For Al3Co (Cu3Au type), the density of states near the Fermi level is to be brought to 0.666 states/eV per atom, within 0.010 states/eV per atom, by varying the thickness of a film with (111) faces. Calculations with PBE in CP2K 2026.2 supply the values. Prior to the calculations, each structure was relaxed using PBEsol. Results can be obtained at 6.5, 8.7, 10.9 and 13 Å, but not at intermediate settings.

At 8.7 Å, the starting point, the result is 0.561 states/eV per atom. A second point is needed, as the first is too low and says nothing about the trend. At 10.9 Å the value is 0.482 states/eV per atom.

The last step went the wrong way. The next run is therefore at 6.5 Å, on the other side, and gives 0.670 states/eV per atom. This meets the tolerance. The search is complete.